Suppose we need the mean nearest-neighbour distance of AlBP2 (R3m) to be 2.0708 Å, to within 0.0007 Å. At which strain along [0001] under uniaxial stress does that happen? Calculations with PBEsol in Quantum ESPRESSO can tell us. Before you choose, check which settings are available. The calculations exist only for -0.8, 0, +0.8 and +1.6 %.

At 0 %, the first run comes out at 2.0756 Å. So far the value is too high. Since stretching a crystal usually moves its atoms apart, the next setting should lie on the side this points to, so we try -0.8 %. It gives 2.0711 Å. Since this lies within the tolerance, no further runs are needed.